# Reaching a chosen volume per atom in K2NaScF6 (P4/mmm) by adjusting the biaxial strain in the (110) plane

Using VASP 6.6.1 at the PBE level, we search for the biaxial strain in the (110) plane that brings the volume per atom of K2NaScF6 (P4/mmm) to 16.10 Å³ within 0.03 Å³. The accessible settings are limited to -0.8, 0, +0.8 and +1.6 %.

A first calculation at -0.8 % returns 15.91 Å³. Because stretching a crystal usually gives it more volume, a result that is too low points to +0.8 % as the next setting. This run gives 16.28 Å³. Following a straight line through the latest pair of runs points to roughly +0.02 %. The calculation at 0 % returns 16.09 Å³. Since this matches the target of 16.10 Å³ within the tolerance, no further runs are needed.